The aim of this search is to find the pressure at which the lattice parameter c of In2Cu2TeS3 (C2) reaches 5.645 Å, within 0.005 Å. Each run is an r2SCAN calculation in VASP. No run can be made at settings other than 0, 1, 2, 3 and 4 GPa.

The first run, at 0 GPa, gives 5.678 Å. So far the value is too high. It is known that pressure usually shortens the lattice parameters, and this points to 1 GPa as the next setting. The run there returns 5.647 Å. That is close enough to the target of 5.645 Å, and the search stops after two runs.